# Search over pressure for the target lattice parameter a of Fe2SeS (P-6m2)

The goal is the pressure that brings the lattice parameter a of Fe2SeS (P-6m2) to 3.3273 Å, with a tolerance of 0.0020 Å. The runs use PBEsol in Quantum ESPRESSO 7.5. For this question, the workflow performs runs at 0, 2, 4 and 6 GPa and at no intermediate setting.

At 0 GPa, the first calculation yields 3.3634 Å. Because pressure usually shortens the lattice parameters, a result that is too high points to 4 GPa as the next setting. That run gives 3.3394 Å.

A linear estimate from the last two runs puts the target near 6.0 GPa. We run at 6 GPa, the closest available setting, and obtain 3.3283 Å. With the result inside the tolerance around the target of 3.3273 Å, the search finishes after three runs.